Aim of this series: the strain along a shortest lattice vector under uniaxial stress giving ZnIn2S4 (single layer) a film height of 9.51 Å within 0.01 Å, found from runs with PET-OMat-S in UPET. The runs were limited to -3, -1.5, 0, +1.5 and +3 %. No other settings were possible.

First run at 0 %: 9.59 Å. Too high. With only one point the direction was not known, so a second run followed at −1.5 %, giving 9.63 Å. The last two results, joined by a straight line, put the target near +3.0 %. The next run was at +3 %, the closest available, and gave 9.52 Å. This result was close enough to the target of 9.51 Å, within the tolerance, and the search was finished.